# Searching among crystals that contain calcium for a chosen effective hole mass

We now ask which of 16 crystals that contain calcium has an effective hole mass of 4.507 mₑ, within 0.200 mₑ. The effective hole mass is calculated with PBEsol in VASP, one candidate at a time.

For reference, we list the band gap of each candidate. These values come from earlier calculations.

| candidate | band gap (eV) |
|---|---|
| CaTaNO2 (P4/mmm) | 0.35 |
| CaLi2SiO4 (P3_121) | 4.82 |
| Ca6AsPN2 (P4/mmm) | 0.65 |
| Ca4Se3O (Pm-3m) | 1.86 |
| CaCrO4 (I4_1/amd) | 2.23 |
| CaZn5O6 (P3m1) | 0.81 |
| CaTi3Pb2O9 (P4mm) | 1.78 |
| CaMgTi2O6 (I-42m) | 2.31 |
| Ca2SiGeN4 (I-4) | 3.66 |
| SrCaTi2O6 (Amm2) | 2.04 |
| Ca4BiAsO (Cmcm) | 0.88 |
| CaF2 (Pnnm) | 6.80 |
| CaHfS3 (P3m1) | 1.08 |
| CaSc2ZrO6 (R32) | 3.13 |
| CaAlBiO (P6_3mc) | 0.67 |
| Ca2HfTiO6 (P4/mmm) | 1.66 |

For crystals that contain calcium, earlier results suggest a simple trend: the band gap and the effective hole mass tend to rise together, so a larger band gap mostly means a larger effective hole mass. We let this trend guide the search. The calculation for Ca6AsPN2 comes first and gives 0.208 mₑ. Since the value is too low, the next candidate should have a larger band gap. We take CaLi2SiO4, with 4.82 eV, which gives 3.883 mₑ. This is too low, so we turn to a crystal with a larger band gap: CaF2, whose band gap is 6.80 eV. It gives 4.611 mₑ. This is close enough to the target, so we have found the crystal in question.